## Search among crystals of three elements for a set transverse speed of sound

This entry records a search among 12 crystals of three elements for one with a transverse speed of sound of 1.1 km/s, within 0.1 km/s. Candidates are calculated one after another with MACE-MPA-0, using MACE. The mean nearest-neighbour distance of each candidate, known from earlier calculations, is listed below.

| candidate | structure | mean nearest-neighbour distance (Å) |
|---|---|---|
| TiTaW2 | P4/mmm | 2.78 |
| HfTaC2 | P4/nmm | 2.24 |
| MgMn2Ir | Ama2 | 2.70 |
| GaIn3S6 | R3 | 2.51 |
| AlCo2Cu | C2/c | 2.50 |
| ZrTi5O6 | P-62m | 2.07 |
| Hf5B4C | R-3m | 2.39 |
| ScZnAu6 | Cm | 2.90 |
| In4AsP3 | P-43m | 2.60 |
| Hf3CN2 | I4/mmm | 2.25 |
| CoNi2Pt | P2/m | 2.58 |
| Sr3SnO | Pm-3m | 2.79 |

For crystals of three elements, previous results suggest that the transverse speed of sound is mostly lower when the mean nearest-neighbour distance is larger, and the candidates are chosen with this in mind. The first calculation, for AlCo2Cu, gives a transverse speed of sound of 2.8 km/s. The value is above the target. The next candidate has a larger mean nearest-neighbour distance: ScZnAu6, at 2.90 Å, which gives 1.1 km/s. That matches the target of 1.1 km/s, and the search stops after two runs.